The question taken up next concerns Ga4Sb3P (Amm2): which share of Ga replaced by In gives it a volume per atom of 31.903 Å³, to within 0.300 Å³? It is settled by calculations with vdW-DF-cx in SIESTA. Calculations are available at 0, 25, 50, 75 and 100 % and at no other settings.

We begin at 100 %, where the calculation yields 33.123 Å³. Too high a value from the first run, made at the end of the available range, leaves only one direction open. The next run therefore uses 75 % and gives 31.725 Å³.

Thus 75 % is the setting sought, with a value of 31.725 Å³, found after two runs. If the runs are interpolated, the setting for exactly 31.903 Å³ comes out at about 78.2 %.